The question was at which share of Al replaced by Ga the density of Al4PN3 (Pm) reaches 4.276 g/cm³, within 0.100 g/cm³. It was answered by calculations with PBEsol in VASP 6.6.1. No runs can be made at settings other than 0, 25, 50, 75 and 100 %.

A value of 3.007 g/cm³ was obtained from the first run, at 0 %. Since the first run already used an extreme setting and its value came out too low, the search could only continue in one direction. The next run was made at 50 %, which gave 4.281 g/cm³. This agrees with the target of 4.276 g/cm³ within the tolerance. In total, two runs were made.